Among 11 crystals that contain caesium, we look for one whose volume per atom equals 35.294 Å³ to within 1.000 Å³. The volume per atom is calculated with PBEsol in VASP, one candidate after another. The table below lists the mean atomic mass of every candidate, which is known in advance.

| candidate | mean atomic mass (u) |
|---|---|
| CsTiTlBr6 (P3m1) | 96.1 |
| CsLiTaNbO6 (R3m) | 51.0 |
| Cs2GeSnCl6 (P4/mmm) | 67.0 |
| Cs2NiF6 (Fm-3m) | 48.7 |
| CsKPb2I6 (P4/mmm) | 134.8 |
| Cs4N3Cl3 (Cm) | 68.0 |
| Cs2PbO3 (Cmc2_1) | 86.8 |
| CsKTe (half-Heusler) | 99.9 |
| Cs2AgAuBr3Cl3 (Fmm2) | 91.7 |
| CsBi2 (cubic Laves) | 183.6 |
| CsKCa2P2 (Pmmm) | 52.4 |

Among crystals that contain caesium, a higher mean atomic mass has mostly gone together with a larger volume per atom in earlier results. We use this trend to decide which candidate to try next.

The first candidate is Cs2NiF6, and the calculation gives a volume per atom of 19.103 Å³. To raise the result, a candidate with a higher mean atomic mass is selected: CsKTe (99.9 u), giving 51.262 Å³. If we draw a straight line through the last two results, the target falls at a mean atomic mass of roughly 74.5 u. The closest remaining candidate is Cs4N3Cl3, at 68.0 u, which yields 35.825 Å³. That falls within the tolerance, so the search ends here with this crystal after three runs.